Goal: a volume per atom of 10.986 Å³ for GaCuO2 (P6_3/mmc), within 0.006 Å³, by choosing the strain along [0001] under uniaxial stress. Method: PBEsol, run in VASP. Runs are available only at -1, 0, +1 and +2 %.

At 0 %, the first run yields 10.942 Å³. At this point the value is too low. A known fact helps here: stretching a crystal usually gives it more volume. It points the search toward +1 %. The value for +1 % is 10.982 Å³. That result is close enough to the target of 10.986 Å³. The search stops here.